Calculations with PBEsol in GPAW 26.7.0 are used to find the share of I replaced by Br at which the density of CsRbSnI6 (F-43m) comes to 4.52 g/cm³, within 0.02 g/cm³. For this question the available settings are 0, 33.3, 66.7, 83.3 and 100 %. No other values can be computed.

The search starts at 0 %, with a result of 4.78 g/cm³.

The search began at the edge of the available settings, where the result came out too high. This leaves one direction open, and the run with 66.7 % gives 4.51 g/cm³.

This is within the tolerance of the target, so the search ends after two runs.

Interpolated between the runs, the setting that gives exactly 4.52 g/cm³ is close to 64.2 %.